The question for MgZnCu (Imma) is at which biaxial strain in the (001) plane its strain normal to the plane reaches -0.649 %, within 0.100 %. We answer it with PET-MAD-S 1.6 calculations in UPET. We can run the calculation at -1.6, -0.8, +0.8 and +1.6 %, but not at settings between these values.

The first run, at -0.8 %, gives 0.575 %. Our current value was too high. Physics helps here: a crystal that is stretched in a plane usually gets thinner across it. That fixes the side of the next setting, +1.6 %, and the run there gave -1.170 %. The last two runs define a straight line that crosses the target at about +0.88 %. At +0.8 %, the closest setting we can use, the result is -0.590 %. This result is inside the tolerance, so the search is complete.